For TaNb3V2C6 (C2/m), the strain along [010] under uniaxial stress is to be found at which the density comes to 8.44 g/cm³, with a tolerance of 0.01 g/cm³. The runs are done with PBEsol in the unnamed plane-wave code. Runs may be carried out at -0.8, 0, +0.8 and +1.6 %, and at no other settings.

At 0 %, a value of 8.51 g/cm³ is found in the first run. It is known that stretching a crystal usually lowers its density. With the current value too high, the search was therefore moved to +0.8 %, which gave 8.47 g/cm³.

A straight line through the last two runs reaches the target at about +1.40 %. The nearest available setting, +1.6 %, gives 8.44 g/cm³. The result lies close enough to the target, and no further runs are needed. In total, three runs were made.